# The number of layers at which WS2 (P6_3/mmc) reaches the wanted ionisation energy

You wanted to know what number of layers brings the ionisation energy of WS2 (P6_3/mmc) to 5.9 eV, give or take 0.1 eV. I ran rev-vdW-DF2 calculations in CP2K 2026.2 to find out. The structures had already been relaxed with r2SCAN+rVV10 before any of these calculations. Bear in mind that the only settings available for runs are 1, 2, 3 and 5 layers.

To begin with I did a run at 3 layers and got 5.4 eV. Since the result is below the target and one run says nothing about the direction, I ran a second calculation at 1 layer, which came to 5.9 eV. That falls within the tolerance, so no further runs were needed.